### Finding the biaxial strain in the (001) plane that gives NiPdRh4S8 (F-43m) a chosen mean nearest-neighbour distance

Using PET-OMat-S in UPET, we look for the biaxial strain in the (001) plane at which NiPdRh4S8 (F-43m) has a mean nearest-neighbour distance of 2.317 Å, give or take 0.002 Å. Calculations are available only at the following settings: -2.4, -1.2, 0, +1.2 and +2.4 %.

A first run at 0 % yields 2.299 Å. The next run uses +1.2 %. It was chosen because the value so far is too low and because stretching a crystal usually moves its atoms apart. The result is 2.307 Å. A linear estimate based on the last two runs points to about +2.7 %. At +2.4 %, the closest setting available, we obtain 2.318 Å. Since this is close enough to 2.317 Å, within the tolerance, no further runs are needed. The search took three runs in total.